Among 9 crystals of three elements, a crystal with a band gap of 0.948 eV is sought, with a tolerance of 0.080 eV. Each candidate is calculated in turn, using PBE+D3(BJ) in CP2K 2026.2. The structures were not relaxed at the level used here. They were relaxed beforehand with PBE.

For all candidates, the mean atomic mass is known in advance. It is listed in the following table.

```
candidate         structure  mean atomic mass (u)
Ag2AuBi               F-43m                155.42
AlCuS2                I-42d                 38.66
CeZnCu                 Imm2                 89.68
LuGa3O6                  Cm                 48.01
CdAl2O4              spinel                 32.91
CaIn2Se4              I-42m                 83.66
InCuSn               I4/mmm                 99.03
BaSnO3     cubic perovskite                 60.81
GaInN2               Pmn2_1                 53.14
```

Earlier results for crystals of three elements show that those with a higher mean atomic mass mostly have a smaller band gap. This guides the choice of candidates.

The first candidate, CdAl2O4, gives 2.681 eV.

Since the result is too high, InCuSn is chosen next for its higher mean atomic mass of 99.03 u. It yields 0.000 eV.

A straight line through the last two results puts the target at a mean atomic mass of about 75.65 u. Of the crystals left, CaIn2Se4 comes nearest (83.66 u) and gives 0.998 eV.

The result meets the target of 0.948 eV within the tolerance. This crystal is the one sought, and the search ends after three runs.